Among 12 crystals of three elements, we look for one whose Debye temperature comes to 177.37 K, allowing 10.00 K either way. We calculate the Debye temperature with PET-OMAD-S in UPET 0.3.1, one crystal at a time.

Before we begin, it helps to look at the mean nearest-neighbour distance of each candidate. The values come from earlier calculations and are shown below.

```
candidate	structure	mean nearest-neighbour distance (Å)
AlGa4P5	I-4	2.3565
GeSeS	I2_12_12_1	2.2840
YInAu2	Heusler	2.9797
RbNbS3	Amm2	2.5025
Al3PtRh2	Cmmm	2.5917
MgGeN2	P3m1	1.8761
YVAl6	Cmcm	2.7647
RbGeI3	cubic perovskite	3.1460
Sc3Ni2Pt	P-3m1	2.7115
Ti2TaBi	P4/mmm	2.8580
LiIn2Ir	Heusler	2.7914
Zn3Cd5Te8	Cm	2.7014
```

Earlier calculations on crystals of three elements show a trend that guides our choice: crystals of this kind with a larger mean nearest-neighbour distance mostly have a lower Debye temperature.

We begin the search with Al3PtRh2. The result is 415.49 K. Since the value exceeds the target, the next candidate should have a larger mean nearest-neighbour distance. The calculation for RbGeI3, whose mean nearest-neighbour distance is 3.1460 Å, gives 158.04 K. From a straight line through the two most recent results, we aim for a mean nearest-neighbour distance of about 3.1044 Å. The nearest candidate left is YInAu2, at 2.9797 Å, and the calculation gives 178.28 K. This lies close enough to 177.37 K, so the search ends with this crystal after three runs.